The minimum direct gap of crystals that contain fluorine and a search for a chosen value

Among 8 crystals that contain fluorine, I searched for the one whose minimum direct gap is 3.7 eV, with a tolerance of 0.3 eV. I calculated the minimum direct gap for each candidate in turn using HSE03 in VASP 6.6.1. All structures were taken from an earlier relaxation with LDA.

For every candidate the mean atomic mass was known beforehand, as shown in the table.

```
candidate	structure	mean atomic mass (u)
BaCuTeF	P4/nmm	87
BaAgTeF	P4/nmm	98
LiF	rock salt	13
LiBrF	I4/mmm	35
BaLiTeF	P4/nmm	73
BaAuTeF	P4/nmm	120
NaBrF	I4/mmm	41
KF	rock salt	29
```

Among crystals that contain fluorine, a higher mean atomic mass mostly goes with a smaller minimum direct gap, according to earlier results. This helped me decide which candidate to try.

The first candidate I calculated was LiBrF, and its minimum direct gap came out as 1.6 eV.

The value was too low. I therefore picked LiF, with a lower mean atomic mass of 13 u, and got 11.9 eV.

From a linear estimate based on the last two results, the target should lie near a mean atomic mass of 31 u. The closest remaining candidate was KF, at 29 u, which gave 8.5 eV.

In the end, the search gave no crystal in the range I needed. My results and the search rule placed the wanted mean atomic mass between 29 u and 35 u, and none of the candidates still open to me has a value there. The nearest result I obtained belongs to LiBrF, with 1.6 eV.